This brief looks for the biaxial strain in the (110) plane at which GaP (zinc blende) has a mean nearest-neighbour distance of 2.347 Å, to within 0.001 Å. The calculations use PBEsol and are run with Quantum ESPRESSO. For reference, the available settings are -0.5, 0, +0.5 and +1 %, and no others.

The search starts at 0 %, with a result of 2.355 Å.
It is known that stretching a crystal usually moves its atoms apart. With the current value too high, the next setting to try is -0.5 %, which yields 2.347 Å.
With 2.347 Å at -0.5 %, the target is met.